The pressure at which Ce3Ga (Cu3Au type) reaches a target density

We ask at which pressure the density of Ce3Ga (Cu3Au type) reaches 9.33 g/cm³, within 0.01 g/cm³. We answer this with LDA calculations in VASP. Calculations are available only at 0, 0.5, 1, 1.5 and 2 GPa.

At 0 GPa, the first calculation yields 9.09 g/cm³. The current result is too low. It is known that pressure raises the density. This points to 0.5 GPa, which yields 9.15 g/cm³. We draw a straight line through the last two results. It reaches the target at about 2.00 GPa. At 2 GPa, the nearest option, we obtain 9.33 g/cm³. It matches 9.33 g/cm³ within the tolerance. The search ends after three runs.

A complete list of runs, in order of execution, follows.

```
pressure (GPa)	density (g/cm³)
0	9.09
0.5	9.15
2	9.33
```